Question for this entry: which of the 12 crystals of space group P-6m2 reaches a Fermi velocity of 3.79 ×10⁵ m/s (within 0.20 ×10⁵ m/s)? Each candidate gets its own r2SCAN calculation in VASP 6.6.1. The structures are not relaxed at this level. I took them from a PBE relaxation done beforehand.

For each candidate I already have the mean atomic mass:

```json
[
  {"candidate": "InNi2Sb", "mean atomic mass (u)": 88.49},
  {"candidate": "NbMoN2", "mean atomic mass (u)": 54.22},
  {"candidate": "Ni2CuMo", "mean atomic mass (u)": 69.22},
  {"candidate": "W2CO", "mean atomic mass (u)": 98.92},
  {"candidate": "HfTiN2", "mean atomic mass (u)": 63.59},
  {"candidate": "TiNbN2", "mean atomic mass (u)": 42.20},
  {"candidate": "GaIr2Sn", "mean atomic mass (u)": 143.22},
  {"candidate": "Mn2SbAs", "mean atomic mass (u)": 76.64},
  {"candidate": "GaIr2Sb", "mean atomic mass (u)": 143.98},
  {"candidate": "TaPbSe2", "mean atomic mass (u)": 136.52},
  {"candidate": "Ni2CuRu", "mean atomic mass (u)": 70.50},
  {"candidate": "InCu2Sb", "mean atomic mass (u)": 90.92}
]
```

For crystals of space group P-6m2, earlier results suggest that when the mean atomic mass is higher, the Fermi velocity is mostly higher as well. That guides my next pick.

For Mn2SbAs, the first candidate, the result is 5.32 ×10⁵ m/s. That is too high, so next is a crystal with a lower mean atomic mass: NbMoN2, at 54.22 u. It gives 3.85 ×10⁵ m/s. Close enough to 3.79 ×10⁵ m/s. This is the one.